**Screening films that contain iron for a target surface energy**

Which of 12 films that contain iron has a surface energy of 1.2 J/m², within 0.1 J/m²? Runs with CHGNet 0.3.0 in the chgnet package test one candidate at a time. For each candidate, earlier calculations provide the mean nearest-neighbour distance. These values are listed below.

```
candidate       crystal structure    film  mean nearest-neighbour distance (Å)
Fe3Sn(110)                  Fm-3m   8.4 Å                               2.5014
FeTe(10-10)             NiAs type   7.1 Å                               2.5564
FeSb(10-10)             NiAs type  10.3 Å                               2.5441
BaFeCoAs2(100)              I-4m2   3.9 Å                               2.5514
FeCu(11-20)                  R-3m   6.2 Å                               2.4723
CaFe2As2(101)              I4/mmm  11.2 Å                               2.4473
FeSe(10-10)             NiAs type  13.3 Å                               2.5091
Fe3Mo(0001)              P6_3/mmc   6.1 Å                               2.4977
FePd3(111)             Cu3Au type   4.4 Å                               2.5458
FeNiB2(010)                  Amm2   7.1 Å                               1.9458
BaFe2As2(101)              I4/mmm   3.8 Å                               2.5900
FeSbO4(110)                I4_1md   4.7 Å                               1.9500
```

Earlier data on films that contain iron: mean nearest-neighbour distance and surface energy mostly move in opposite directions. So a larger mean nearest-neighbour distance points to a lower surface energy. This guides the selection.

Fe3Mo(0001) is calculated first. The surface energy is 1.5 J/m². Above the target. Next candidate: BaFe2As2(101), with a larger mean nearest-neighbour distance of 2.5900 Å. Result: 0.6 J/m². A straight line through the last two results puts the target at a mean nearest-neighbour distance of about 2.5285 Å. Closest among those left is FeSb(10-10) (2.5441 Å), which gives 0.6 J/m². Below the target. Next candidate: Fe3Sn(110), with a smaller mean nearest-neighbour distance of 2.5014 Å. Result: 0.6 J/m². Status after four runs: no crystal found. The wanted mean nearest-neighbour distance lies between 2.4977 Å and 2.5014 Å, according to the data and the search rule. No candidate left to try has a mean nearest-neighbour distance in this window. The closest result came from Fe3Mo(0001) (1.5 J/m²).